## Density of ReW2MoSe8 (P3m1) as a function of biaxial strain in the (10-10) plane

Target: a density of 9.18 g/cm³ for ReW2MoSe8 (P3m1), within 0.02 g/cm³. Variable: biaxial strain in the (10-10) plane. Method: PBE+D3(BJ) in GPAW. Only the following settings are available: -2.25, -1.5, -0.75 and 0 %.

First run: −1.5 %, giving 9.29 g/cm³.

Because stretching a crystal usually lowers its density and the current value is too high, the next setting to try is 0 %. This yields 9.05 g/cm³.

The last two runs define a straight line. It hits the target near −0.81 %. The run at −0.75 %, the nearest setting, gives 9.17 g/cm³.

This lies within the tolerance. The search ends.